For Sc4InN5 (R-3m), we search for the biaxial strain in the (0001) plane that gives an in-plane stress of -15.661 GPa within 1.000 GPa. The runs use PBEsol in Quantum ESPRESSO. Calculations are available only at -3, -1.5, +1.5 and +3 %.

The search begins at +1.5 %, with a result of 6.740 GPa. The value so far is too high. Since more stretching needs more tensile stress, the next run uses -1.5 %. It gives -7.585 GPa. Drawing a straight line through the last two results points to about -3.2 %. At the nearest setting, -3 %, the result is -15.993 GPa. The result lies within the tolerance. The search ends after three runs.

The table below lists all runs in the order in which they were made.

| strain (%) | in-plane stress (GPa) |
|---|---|
| 1.5 | 6.740 |
| -1.5 | -7.585 |
| -3 | -15.993 |